# Data on AlGaIn2O6 (R3): volume per atom versus biaxial strain in the (0001) plane

This section follows a search for the biaxial strain in the (0001) plane that brings the volume per atom of AlGaIn2O6 (R3) to 10.480 Å³, with a tolerance of 0.030 Å³, based on PBEsol runs in VASP. Runs are available at -4.5, -3, -1.5 and 0 % and at no other settings, which means the setting in question can only be one of these.

A first calculation at -4.5 % yields 10.095 Å³. It is known that stretching a crystal usually gives it more volume. With the current value too low, this pointed the search toward -3 %, and the run there gave 10.275 Å³. From a straight line through the last two runs, the target should be reached at about -1.3 %. The next run is therefore made at -1.5 %, the nearest setting available, and gives 10.459 Å³. That is close enough to 10.480 Å³ to fall within the tolerance, and no further runs were needed.